Setting the electron affinity of AlN (rock salt) by way of the thickness of a film with (001) faces

The aim is to find the thickness of a film with (001) faces at which AlN (rock salt) has an electron affinity of 1.616 eV, to within 0.030 eV. The runs use PBEsol+D3 in PySCF 2.15.1. The geometries used here had been relaxed with PBEsol first. Only a fixed set of settings can be run here: 4, 6.1, 8.1 and 10.1 Å.

Run one is at 10.1 Å and yields 1.415 eV. Too low on the first run, at the edge of the range. Only one direction is left to search. With 6.1 Å, the result is 1.608 eV. Good enough. The search is finished.